This search identifies, among 13 crystals of four elements, a crystal whose minimum direct gap equals 0.41 eV within 0.10 eV, calculating one candidate at a time (r2SCAN, the unnamed code). The mean nearest-neighbour distance of each candidate is known from earlier calculations, as listed below.

| candidate | mean nearest-neighbour distance (Å) |
|---|---|
| CsLiTa2O6 (Fm-3m) | 2.181 |
| Zn2InAgSe4 (Cm) | 2.484 |
| ZrTiPb2O6 (Cm) | 2.014 |
| Zn2Cd2SeS3 (R3m) | 2.434 |
| ZnAlSbSe (R3m) | 2.514 |
| Al2Ga2Sb3As (R3m) | 2.582 |
| Zn2GeSnAs4 (I-4) | 2.472 |
| NaLaTi2O6 (P4/mmm) | 2.082 |
| YAl6InO12 (P1) | 1.820 |
| AlInBAs3 (Cm) | 2.251 |
| NaLiCu2S2 (Immm) | 2.281 |
| Na2AlGaS4 (I-4) | 2.389 |
| Ba2TiPbO6 (Amm2) | 2.131 |

For crystals of four elements, earlier results link a larger mean nearest-neighbour distance mostly to a smaller minimum direct gap. This guides the selection.

For NaLaTi2O6, the first candidate, the minimum direct gap is 2.62 eV. Since the value lies above the target, we turn to Zn2GeSnAs4, whose mean nearest-neighbour distance is larger at 2.472 Å. It gives 0.48 eV. This crystal fulfils the requirement, and the search is complete after two runs.